Setting the share of Pb replaced by Al to match a wanted lattice parameter a for Pb (fcc)

At what share of Pb replaced by Al does Pb (fcc) reach a lattice parameter a of 4.622 Å, to within 0.090 Å? To find out, we run PET-OMAD-S calculations in UPET 0.3.1 at several settings. Only the following settings are available for runs: 0, 25, 75 and 100 %.

We start at 0 % and get 4.936 Å.

With the first run at the end of the range already too high, every remaining candidate lies on one side. The workflow picks 25 % and obtains 4.797 Å.

A linear estimate from the last two runs suggests 56 %. The nearest setting on offer is 75 %, and it gives 4.341 Å.

The search ends without a match. The target 4.622 Å lies between the results for 25 % and 75 %, which are neighbouring settings, but neither result is within the tolerance. The closest is 25 %, with 4.797 Å. A straight line between the two results reaches the target at about 44 %.

Every run so far appears in the table below, in the order in which it was made.

<table>
<tr><th>share replaced (%)</th><th>a (Å)</th></tr>
<tr><td>0</td><td>4.936</td></tr>
<tr><td>25</td><td>4.797</td></tr>
<tr><td>75</td><td>4.341</td></tr>
</table>